In this exercise, we look for the biaxial strain in the (0001) plane at which NaLiS2 (P6_3/mmc) has a density of 2.025 g/cm³, to within 0.009 g/cm³. The calculations use PET-OMAD-S in UPET. Keep in mind that runs exist for -3, -1.5, 0, +1.5 and +3 % only.

At 0 %, the first calculation gives 2.053 g/cm³. At this point the result is too high, and stretching a crystal usually lowers its density. The search therefore continues with +1.5 %, which yields 2.006 g/cm³. None of the available settings works. The results for the neighbouring settings 0 % and +1.5 % lie on either side of 2.025 g/cm³, each outside the tolerance. The best we can offer is +1.5 %, at 2.006 g/cm³. A straight line between the two results gives about +0.9 % for the target.